# The entropy at 298 K of crystals that contain molybdenum and the search for a target value

Goal: an entropy at 298 K of 19.6 J/(K·mol of atoms) ± 0.4 J/(K·mol of atoms) among 12 crystals that contain molybdenum. Candidates are calculated one by one (r2SCAN, VASP).

Known mean atomic mass of each candidate:

```
candidate	structure	mean atomic mass (u)
MoSi2	P6_222	51
VMo	CsCl type	73
TiMo	Cmmm	72
VMo	Cmmm	73
MoC	WC type	54
MoP	NiAs type	63
ZrMoSi	Pnma	72
AlMo	Cmmm	61
MoP	WC type	63
Mo3P2C	R32	60
Mo3PC2	R32	57
VMo3	Fm-3m	85
```

For crystals that contain molybdenum, earlier results link a higher mean atomic mass mostly to a higher entropy at 298 K. The next candidate is picked accordingly. MoP (NiAs type) comes first and yields 23.4 J/(K·mol of atoms). Too high, hence MoC, with mean atomic mass 54 u, which is lower. It gives 13.4 J/(K·mol of atoms). A linear estimate places the target near a mean atomic mass of 60 u. Of the remaining candidates, Mo3P2C (60 u) is closest and yields 19.5 J/(K·mol of atoms). The result meets 19.6 J/(K·mol of atoms) within the tolerance, and this crystal is the one looked for.